SrPb3 (Cu3Au type): volume per atom as controlled by biaxial strain in the (001) plane

Using r2SCAN in VASP 6.6.1, the biaxial strain in the (001) plane was adjusted from run to run to bring the volume per atom of SrPb3 (Cu3Au type) to 31.5 Å³, within 0.1 Å³. The available settings are limited to -3, -2, -1 and 0 %.

At -2 %, the starting point, the result is 30.8 Å³. The current value is too low, and stretching a crystal usually gives it more volume. The search therefore continued with 0 %, which produced 31.4 Å³. This is within the tolerance of the target, so the search ends here.